# A crystal with the wanted formation energy among crystals that contain bismuth

The target was a formation energy of −2.909 eV/atom, within 0.100 eV/atom. The candidates were 14 crystals that contain bismuth. I calculated one at a time, with MACE-MPA-0+D3(BJ) in MACE.

Here is the volume per atom of each candidate from earlier calculations.

| candidate | volume per atom (Å³) |
|---|---|
| AlBiSb2 (P-4m2) | 34.6 |
| LaSc2BiO6 (R3) | 13.7 |
| BiSb3Te4Se2 (Cm) | 30.5 |
| TaPb2BiO6 (C2/m) | 15.2 |
| Cs2BiSbO4 (P1) | 23.8 |
| LiInBi8Te14 (P2/m) | 32.6 |
| Nb2PbBi2O9 (I4/mmm) | 13.8 |
| HfPbBi2O6 (R3) | 15.7 |
| Bi3SbTe6 (R-3m) | 33.4 |
| LaAl2BiO6 (R32) | 11.0 |
| Cs3BiBr6 (Fm-3m) | 47.2 |
| Bi2Sb2Te3S3 (Cm) | 28.8 |
| BaNaZrBiO6 (P4/nmm) | 14.9 |
| NbBiO4 (P-4m2) | 12.2 |

Among crystals that contain bismuth, a larger volume per atom mostly goes with a higher formation energy. That guides the choice here.

First up was Bi2Sb2Te3S3. The result was −0.256 eV/atom. That is too high, so I picked a crystal with a smaller volume per atom: LaAl2BiO6, at 11.0 Å³. It gave −2.944 eV/atom. This one fits, so I stopped here.